### Finding the share of Si replaced by Sn at which Si (diamond) has the desired shear modulus

For Si (diamond), the share of Si replaced by Sn is sought at which the shear modulus equals 30.7 GPa to within 2.0 GPa. The calculations use PBE in the unnamed plane-wave code. Only the settings 0, 12.5, 62.5, 75 and 100 % are available for runs.

The search begins at 75 %, with a result of 25.7 GPa. This is too low. One run does not show which direction to take, so a second run is made at 12.5 %. It gives 53.4 GPa.

A linear estimate through the two latest runs gives about 64 %. The run at the nearest setting, 62.5 %, yields 31.0 GPa. This result, 31.0 GPa at 62.5 %, meets the target of 30.7 GPa. The search ends after three runs.